### Identification of a crystal with a given defect formation energy among tantalum vacancies

The question addressed was which of 9 tantalum vacancies attains a defect formation energy of 4.07 eV, within 0.10 eV. The defect formation energy was calculated successively for single candidates, using r2SCAN with the unnamed plane-wave code.

The table below gives the outward shift of the neighbours of each candidate, as obtained in earlier calculations.

<table>
<tr><th>candidate</th><th>crystal structure</th><th>defect</th><th>mean outward shift of neighbours (Å)</th></tr>
<tr><td>ZrTa4C5</td><td>C2/m</td><td>Ta vacancy (site 1 of 2), cell of 29 atoms</td><td>0.09</td></tr>
<tr><td>TaNbAsP</td><td>Imm2</td><td>Ta vacancy, cell of 35 atoms</td><td>-0.01</td></tr>
<tr><td>TaNb2C3</td><td>P2/m</td><td>Ta vacancy, cell of 23 atoms</td><td>0.06</td></tr>
<tr><td>Ta5NbC3</td><td>Cm</td><td>Ta vacancy (site 2 of 5), cell of 35 atoms</td><td>0.06</td></tr>
<tr><td>Ti2TaVSi4</td><td>Pmm2</td><td>Ta vacancy, cell of 31 atoms</td><td>-0.01</td></tr>
<tr><td>TaVC2</td><td>R-3m</td><td>Ta vacancy, cell of 27 atoms</td><td>0.01</td></tr>
<tr><td>TaSnS2</td><td>P6_3/mmc</td><td>Ta vacancy, cell of 31 atoms</td><td>0.00</td></tr>
<tr><td>Ti3TaSi4</td><td>Pmmm</td><td>Ta vacancy, cell of 31 atoms</td><td>-0.07</td></tr>
<tr><td>Ta2WMoC4</td><td>Amm2</td><td>Ta vacancy (site 1 of 2), cell of 23 atoms</td><td>0.13</td></tr>
</table>

Among tantalum vacancies, a larger outward shift of the neighbours has mostly been found together with a higher defect formation energy in earlier results. The choice of the next candidate is guided by this.

The search was started with the Ta vacancy in Ta2WMoC4. Its defect formation energy was found to be 4.83 eV.

A result above the target was obtained, so the Ta vacancy in ZrTa4C5 was selected, having a smaller outward shift of the neighbours of 0.09 Å. The calculation gave 4.53 eV.

A linear estimate from the last two results placed the target at an outward shift of the neighbours of about 0.03 Å. The nearest candidate left was the Ta vacancy in TaVC2 (0.01 Å), which gave 4.15 eV.

This crystal meets the tolerance and is recorded as the result of the search, which required three runs.